Target mean nearest-neighbour distance of SrO (rock salt): determination of the biaxial strain in the (001) plane

The biaxial strain in the (001) plane is sought at which SrO (rock salt) has a mean nearest-neighbour distance of 2.533 Å within 0.001 Å. Each run is a PET-OMAD-S calculation in UPET. The choice of setting is restricted to 0, +0.75, +1.5 and +2.25 %.

A first run at 0 % yields 2.562 Å. With the first run at an extreme setting giving too high a value, the search can continue on one side only. It continues with +1.5 %, which gives 2.542 Å. A linear estimate from the last two runs puts the target near +2.17 %. The closest setting available is +2.25 %, which gives 2.533 Å. This meets the target within the tolerance, and no further runs are needed.